The task is to find a share of S replaced by Se for Sb2S3 (single layer). At that share of S replaced by Se, the band gap should be 1.289 eV, within 0.010 eV. Calculations with r2SCAN in VASP answer this. A separate method was used for the structures. They were relaxed with PBEsol first. The settings at which a calculation may be performed are restricted to 0, 16.7, 66.7, 83.3 and 100 %.

Start at 0 %. The result is 1.577 eV. The first run used a setting at one end of the range. Its result was too high. Only settings on one side remain. The next run uses 16.7 %. It gives 1.469 eV. A linear estimate from the last two runs points to about 45 %. The run at 66.7 % is the nearest possible. Its value is 1.326 eV. The last two runs give a straight line. That line hits the target at roughly 80 %. So the next run is at 83.3 %. It yields 1.291 eV. This is within the tolerance. The search ends here.